The task is to find the biaxial strain in the (100) plane that brings the density of Na2CoRuO4 (C2/m) to 5.026 g/cm³, within 0.008 g/cm³, using PBE in the unnamed plane-wave code. Here the choice is fixed in advance: a run is possible at 0, +0.8, +1.6 and +2.4 % and at no other setting.

Starting with 0 %, the result is 5.173 g/cm³.

Here is the reasoning. The value is too high, and stretching a crystal usually lowers its density. Following that, we pick +1.6 % and get 5.071 g/cm³.

From a linear estimate based on the last two runs, the target should be near +2.31 %, so the next run is at +2.4 %, the nearest available, giving 5.022 g/cm³.

Here the result is inside the tolerance, and the search is done after three runs.

Now lining up the runs in the order they were made gives the following table.

```
strain (%)  density (g/cm³)
0                     5.173
1.6                   5.071
2.4                   5.022
```